At which strain along [1-100] under uniaxial stress does the Fermi velocity of CrMoN2 (P-3m1) reach 4.35 ×10⁵ m/s, within 0.01 ×10⁵ m/s? We answer this with PBEsol calculations in VASP. The settings you can choose from are 0, +0.75, +1.5 and +2.25 %, and nothing in between can be run.

We start at 0 % and get 4.52 ×10⁵ m/s.

With +0.75 %, the next run gives 4.47 ×10⁵ m/s. This is the only direction left, because the first run used the last setting at one end of the range and its value was too high.

From a straight line through the last two points, the target should lie near +2.55 %. The closest setting we can use is +2.25 %, and there the result is 4.36 ×10⁵ m/s.

This lies within the tolerance of the target, so no further runs are needed.